One at a time, 15 crystals with the cubic Laves structure are calculated with PBEsol in the unnamed plane-wave code until one has a density of 6.584 g/cm³, within 0.400 g/cm³.

Below are the candidates and their already known mean atomic mass.

<table>
<tr><th>candidate</th><th>mean atomic mass (u)</th></tr>
<tr><td>Co2W</td><td>100.6</td></tr>
<tr><td>MgAu2</td><td>139.4</td></tr>
<tr><td>LuFe2</td><td>95.6</td></tr>
<tr><td>NaNi2</td><td>46.8</td></tr>
<tr><td>Li2Mg</td><td>12.7</td></tr>
<tr><td>NbZn2</td><td>74.6</td></tr>
<tr><td>HfCo2</td><td>98.8</td></tr>
<tr><td>BeCu2</td><td>45.4</td></tr>
<tr><td>SrPt2</td><td>159.3</td></tr>
<tr><td>YIr2</td><td>157.8</td></tr>
<tr><td>YRh2</td><td>98.2</td></tr>
<tr><td>DyAl2</td><td>72.2</td></tr>
<tr><td>LaAl2</td><td>64.3</td></tr>
<tr><td>LuAl2</td><td>76.3</td></tr>
<tr><td>Co2Mo</td><td>71.3</td></tr>
</table>

Earlier results suggest a rule for crystals with the cubic Laves structure. Those with a higher mean atomic mass mostly show a higher density, and the next candidate is picked accordingly. Starting with NbZn2, the result is 8.571 g/cm³. Too high. The next candidate should have a lower mean atomic mass, so BeCu2 (45.4 u) is tried. It gives 6.444 g/cm³. Having found the crystal that meets the target, the search stops after two runs.